Finding the pressure that gives SiC3 (Pmm2) the wanted volume per atom

The aim here is to find the pressure at which SiC3 (Pmm2) has a volume per atom of 10.10 Å³, within 0.08 Å³. The calculations use PBE+D3(BJ) in the unnamed code. We only have calculations at 0, 2, 4 and 8 GPa, so those are the settings to choose from.

The search begins at 0 GPa, with a result of 11.59 Å³. The value so far is too high. Since pressure lowers the volume per atom, the next setting to try is 4 GPa, which gives 10.67 Å³. A straight line through the last two runs reaches the target at about 6.5 GPa. The nearest available setting is 8 GPa, which gives 10.06 Å³. It is within the tolerance, so the search is done after three runs.